Finding the share of Se replaced by S at which PdSe2 (Pa-3) reaches a set mean nearest-neighbour distance

Aim: find the share of Se replaced by S at which the mean nearest-neighbour distance of PdSe2 (Pa-3) reaches 2.189 Å, within 0.008 Å. Calculations with r2SCAN in VASP 6.6.1 answer this. Calculations can be done at 0, 37.5, 50, 87.5 and 100 % and at no other setting.

At 37.5 %, the first run gives 2.352 Å. The result lies above the target. A second run at 0 % is needed to find the direction. It gives 2.468 Å.

The last two runs define a straight line. It meets the target near 90 %. The closest setting is 87.5 %, which gives 2.207 Å. The direction was right. The next run is at 100 %, further along. Result: 2.186 Å. The target 2.189 Å is met within the tolerance. The search ends here.